## Identifying a crystal with a prescribed density among crystals that contain titanium

We searched among 14 crystals that contain titanium for one with a density of 7.65 g/cm³, within 0.20 g/cm³, calculating the density with SCAN in VASP for one candidate at a time. The table below gives the known mean atomic mass for every candidate.

| candidate | structure | mean atomic mass (u) |
|---|---|---|
| Rb2TiCl6 | Fm-3m | 47.94 |
| SrTi2PbO6 | Fm-3m | 48.65 |
| TiSnO4 | Cc | 38.43 |
| TiV3N4 | Pm-3m | 32.09 |
| TiO2 | Pbcn | 26.62 |
| BaTiO3 | cubic perovskite | 46.64 |
| TiGeO3 | cubic perovskite | 33.70 |
| Ti2PtIrSi4 | Pm | 74.42 |
| Sr2TiRuO6 | I4/m | 42.02 |
| TiMoCN | R3m | 42.46 |
| ScTiN2 | P4/mmm | 30.21 |
| BaTiO3 | P4mm | 46.64 |
| TiVC | P4/nmm | 36.94 |
| TiNiGe | half-Heusler | 59.73 |

Among crystals that contain titanium, earlier results indicate that a higher mean atomic mass is mostly accompanied by a higher density. This relation was used to select the next candidate.

The search started with TiVC, whose density comes out as 5.30 g/cm³.

As the value lies below the target, the search continued with TiNiGe, which has a higher mean atomic mass of 59.73 u and gives 6.80 g/cm³.

A straight line through the last two results puts the target at a mean atomic mass of about 72.64 u. Of those left, Ti2PtIrSi4 comes nearest (74.42 u), and it gives 8.84 g/cm³.

Taken together with the rule that guided the search, the results so far place the desired crystal at a mean atomic mass between 59.73 u and 74.42 u. None of the candidates that remain untried falls within this interval, so the search ends here without a match. The closest value obtained was that of TiNiGe, at 6.80 g/cm³.